In this part we want to find which of 9 crystals that contain thorium has a transverse speed of sound of 2.2 km/s, within 0.1 km/s. The transverse speed of sound is calculated for one candidate at a time with r2SCAN in the unnamed code. Here are the mean nearest-neighbour distances of all the candidates, as found in earlier calculations.

```
candidate,structure,mean nearest-neighbour distance (Å)
Th2AsPTe2,P-4m2,3.0823
Th2GaH4,I4/mcm,2.2228
ThLuAl6,P-6m2,2.8250
Th2BrN2Cl,P4mm,2.6606
ThMoB4,Cmmm,2.0573
ThPt,Cmcm,3.0059
ThRb2F6,P-62m,2.4439
ThRu2,cubic Laves,2.8544
Th2AsP,P4/mmm,3.1231
```

To pick candidates, we used a trend from earlier results for crystals that contain thorium. There, a larger mean nearest-neighbour distance mostly comes with a lower transverse speed of sound.

1. The first candidate is ThPt, and its transverse speed of sound comes out as 1.4 km/s.
2. This is too low, so next we tried a crystal with a smaller mean nearest-neighbour distance: Th2BrN2Cl, whose mean nearest-neighbour distance is 2.6606 Å. It gives 2.2 km/s.

That is close enough, so this is the one.